I looked for the strain along [001] under uniaxial stress at which Ca4Bi2O (I4/mmm) has a mean nearest-neighbour distance of 2.70 Å, within 0.01 Å. The runs used MACE-MPA-0+D3(BJ) in MACE 0.3.16. Keep in mind that the settings are limited to -3, -1.5, 0, +1.5 and +3 %.

I began with a run at -1.5 %. It came out at 2.67 Å.

We are too low at this point. It is known that stretching a crystal usually moves its atoms apart. That points to 0 %, which gives 2.70 Å.

So 0 % does it, with 2.70 Å. In total I needed two runs.